# Mn3CuN (Pm-3m): finding the share of N replaced by C that gives the wanted density of states near the Fermi level

Question: at which share of N replaced by C does the density of states near the Fermi level of Mn3CuN (Pm-3m) reach 1.17 states/eV per atom, within 0.01 states/eV per atom? Calculations with AM05 in VASP are used to find out. Before these calculations, all structures had been relaxed using PBEsol. Runs can be done only at 0, 33.3, 66.7 and 100 %.

Beginning with 33.3 %, the value comes out at 1.06 states/eV per atom. The value is below the target. To learn the direction, 100 % is tried next and gives 0.99 states/eV per atom. Wrong direction. The next run goes to the other side, 0 %, and gives 1.17 states/eV per atom. That is within the tolerance of the target, so the search stops here.

The table gives every run from this search, in order of execution.

| share replaced (%) | DOS within 0.4 eV of the Fermi level (states/eV per atom) |
|---|---|
| 33.3 | 1.06 |
| 100 | 0.99 |
| 0 | 1.17 |